### Search for the biaxial strain in the (0001) plane that gives LiIO3 (P6_3) the wanted volume per atom

The aim is to find the biaxial strain in the (0001) plane at which LiIO3 (P6_3) has a volume per atom of 13.857 Å³ (within 0.040 Å³), using PW91 calculations carried out with SIESTA. Runs are restricted to -2, -1, 0, +1 and +2 %.

The search begins at 0 %, where the result is 13.424 Å³. Because stretching a crystal usually gives it more volume, a result that is too low points to +1 % as the next setting. That run gives 13.637 Å³. The linear estimate based on the last two runs is about +2.0 %. Running at the nearest available setting, +2 %, yields 13.854 Å³. The result meets the target of 13.857 Å³ within the tolerance, which ends the search.